Screening crystals that contain niobium for a target maximum zone-centre phonon frequency without LO shift

Which of 13 crystals that contain niobium has a maximum zone-centre phonon frequency without LO shift of 542 cm⁻¹, within 30 cm⁻¹? The maximum zone-centre phonon frequency without LO shift is calculated with PBEsol in VASP 6.6.1, one candidate at a time.

Listed below is the volume per atom for each candidate, taken from earlier calculations.

```
candidate     structure  volume per atom (Å³)
NbN         zinc blende                13.139
TiNbC              P3m1                13.202
NbInPt     half-Heusler                19.831
NbNi2Si2         I4/mmm                12.660
NbSiP            P4/nmm                14.830
NbRu3        Cu3Au type                14.267
NbCo2Ir          P4/mmm                12.650
Sr2NbInO6         Fm-3m                13.568
NbCu3Te4          P-43m                25.171
NbSi2C3            P3m1                11.561
Ca2NbAlO6         Fm-3m                11.217
HfNbC2             R-3m                11.550
Rb2NbSbO6         Fm-3m                13.014
```

The choice is guided by earlier results for crystals that contain niobium: where the volume per atom is larger, the maximum zone-centre phonon frequency without LO shift is mostly lower.

The first candidate is NbInPt, and its maximum zone-centre phonon frequency without LO shift comes out as 189 cm⁻¹.

Too low. Turning to a smaller volume per atom, the next candidate is NbRu3 (14.267 Å³), which gives 210 cm⁻¹.

With the value too low, Ca2NbAlO6 is tried next for its smaller volume per atom of 11.217 Å³. Result: 894 cm⁻¹.

Drawing a straight line through the last two points suggests a volume per atom of roughly 12.787 Å³, so NbNi2Si2 (12.660 Å³) is next. It gives 553 cm⁻¹.

This crystal is the one sought, matching 542 cm⁻¹. The search ends after four runs.